The question addressed here is which of 10 crystals that contain gallium has a band gap of 1.07 eV, within 0.06 eV. The band gap is calculated with PBEsol in GPAW, one candidate at a time. Prior to these calculations, all structures were relaxed with r2SCAN. Prior to the search, the mean atomic mass of each candidate is known. These values are given below.

| candidate | structure | mean atomic mass (u) |
|---|---|---|
| GaInBiAs | P-4m2 | 117 |
| GaAgTe2 | I-42d | 108 |
| Ga5InSb5As | Cm | 96 |
| Al2GaAsP2 | Imm2 | 43 |
| AlGaTe2 | I4/mcm | 88 |
| Ga4In2Sb3As3 | P3m1 | 92 |
| GaIrRe6 | P4/nmm | 172 |
| GaAlN2 | P-4m2 | 31 |
| Al2Ga4As5P | P1 | 62 |
| Ga6SbAs3P2 | P3m1 | 69 |

Among crystals that contain gallium, a higher mean atomic mass has mostly gone with a smaller band gap in earlier results, and the search makes use of this.

For Ga5InSb5As, the first candidate, the calculated band gap is 0.00 eV. Since the value is too low, a candidate with a lower mean atomic mass follows, namely Al2Ga4As5P with 62 u. The calculation gives 1.07 eV. The search is complete, since this crystal meets the target, 1.07 eV.